A search over thickness of a film with (010) faces for a target density of states near the Fermi level of WMo (Cmmm)

This section searches for the thickness of a film with (010) faces that brings the density of states near the Fermi level of WMo (Cmmm) to 0.822 states/eV per atom, within 0.010 states/eV per atom. All runs use PBEsol in GPAW 26.7.0. For this question, the available settings are 4.4, 6.7, 8.9 and 11.1 Å, and we cannot compute any values in between.

The first run, at 6.7 Å, gives 0.894 states/eV per atom. The value lies above the target. Since a single run does not tell us the direction, we try 4.4 Å next and obtain 1.053 states/eV per atom. The last step goes in the wrong direction, so we try 11.1 Å, on the other side. This gives 0.760 states/eV per atom. The target lies between the results at 6.7 Å and 11.1 Å, so we run next at 8.9 Å, between the two. This gives 0.816 states/eV per atom. The result falls within the tolerance, so no further run is needed.